Candidate by candidate, GFN1-xTB calculations in tblite test 13 crystals that contain indium for a mean nearest-neighbour distance within 0.008 Å of 2.616 Å.

The search can draw on the mean atomic mass, known for all candidates and listed below.

```json
[
  {"candidate": "In7As6P", "structure": "R3m", "mean atomic mass (u)": 92},
  {"candidate": "InB3P4", "structure": "I-42m", "mean atomic mass (u)": 34},
  {"candidate": "Al5In2P7", "structure": "I-4m2", "mean atomic mass (u)": 42},
  {"candidate": "In4SbAsP2", "structure": "C2", "mean atomic mass (u)": 90},
  {"candidate": "Ga3InP4", "structure": "Pm-3m", "mean atomic mass (u)": 56},
  {"candidate": "In6P5N", "structure": "C222", "mean atomic mass (u)": 71},
  {"candidate": "In3As2P", "structure": "P3m1", "mean atomic mass (u)": 88},
  {"candidate": "Al2Ga5InP8", "structure": "Cm", "mean atomic mass (u)": 48},
  {"candidate": "Ga3In3AsP5", "structure": "P3m1", "mean atomic mass (u)": 65},
  {"candidate": "Ga2InAs3", "structure": "C222", "mean atomic mass (u)": 80},
  {"candidate": "AlGa3In2P6", "structure": "Pm", "mean atomic mass (u)": 54},
  {"candidate": "Al2Ga2InP5", "structure": "Imm2", "mean atomic mass (u)": 46},
  {"candidate": "Al2In6AsP7", "structure": "P3m1", "mean atomic mass (u)": 65}
]
```

Among crystals that contain indium, a higher mean atomic mass mostly goes with a larger mean nearest-neighbour distance, according to earlier results. The search uses this to pick its next candidate.

1. First up is Ga3In3AsP5, yielding 2.483 Å.
2. Since the value lies below the target, we choose Ga2InAs3 for its higher mean atomic mass, 80 u. Its result is 2.477 Å.
3. Against expectation, Ga2InAs3 takes the result further from the target. The mean atomic mass clearly does not settle everything, and the search goes on. To raise the value, we try In7As6P, with a mean atomic mass of 92 u, which is higher. It returns 2.620 Å.

That matches the target of 2.616 Å, and the search ends after three runs.